Among 8 crystals that contain antimony, which one has a minimum optical phonon frequency of 35.15 cm⁻¹, to within 2.00 cm⁻¹? Candidates are calculated one after the other with revPBE in SIESTA. The table below lists the previously calculated volume per atom for each of the candidates.

| candidate | structure | volume per atom (Å³) |
|---|---|---|
| GaBSb2 | P3m1 | 24.78 |
| Al3SbAs2 | Imm2 | 26.32 |
| K3Sb | P6_3/mmc | 45.83 |
| Al3Sb2As | Imm2 | 28.41 |
| TaNbSb2 | Imm2 | 21.97 |
| GaInSbAs | R3m | 31.41 |
| GaAlSb2 | P3m1 | 31.10 |
| GaInSb2 | P3m1 | 34.60 |

Among crystals that contain antimony, a larger volume per atom has mostly been found together with a lower minimum optical phonon frequency in earlier results, and the search is directed accordingly.

1. The first calculation is carried out for GaAlSb2 and yields a minimum optical phonon frequency of 46.58 cm⁻¹.
2. As the result is too high, a candidate with a larger volume per atom is taken next. For GaInSb2 (34.60 Å³), the calculation gives 35.17 cm⁻¹.

This crystal meets the criterion, and no further candidates need to be examined.